Tuning the mean nearest-neighbour distance of Ti2Si2SN4O (Cm) by varying the biaxial strain in the (001) plane

The aim was a mean nearest-neighbour distance of 1.793 Å for Ti2Si2SN4O (Cm), within 0.001 Å, by varying the biaxial strain in the (001) plane. Calculations used PBE in VASP. Only -1.5, -1, -0.5 and 0 % are available as settings for the runs.

The first run, at 0 %, gives 1.797 Å. It is known that stretching a crystal usually moves its atoms apart. The result so far was too high, so the next setting was -1 %. This gave 1.790 Å.

From a straight line through the last two results, the target lies at about -0.57 %. At -0.5 %, the closest setting, the value is 1.793 Å. This lies within the tolerance, which ends the search after three runs.